Young's modulus of In2CdS4 (Ama2) as a function of share of In replaced by Ga

The share of In replaced by Ga at which the Young's modulus of In2CdS4 (Ama2) equals 46.8 GPa, to within 0.6 GPa, is found by calculations in UPET with PET-MAD-S 1.6. Runs can be carried out at 25, 50, 75 and 100 % and at no other setting.

First run: 25 %, result 42.0 GPa. The first run used a setting at one end of the range, and its value was too low. Only settings on one side remain, so the next run uses 50 %. It gives 46.9 GPa. The deviation from the target 46.8 GPa is within the tolerance. The search ends here. The interpolated setting for exactly 46.8 GPa is about 49.5 %.